## Search for the biaxial strain in the (0001) plane at which Ta3Nb2C5 (R-3m) reaches a target strain normal to the plane

Sought: the biaxial strain in the (0001) plane at which Ta3Nb2C5 (R-3m) has a strain normal to the plane of 0.4 %, within 0.1 %. Calculated with PBE in SIESTA 5.4.2. The settings open to calculation are -1, -0.5, +0.5 and +1 %, and no others.

At +0.5 % the result is -0.3 %. The current value is too low. It is known that a crystal that is stretched in a plane usually gets thinner across it. The next setting is therefore -0.5 %, giving 0.4 %. This is within the tolerance. The search is complete after two runs.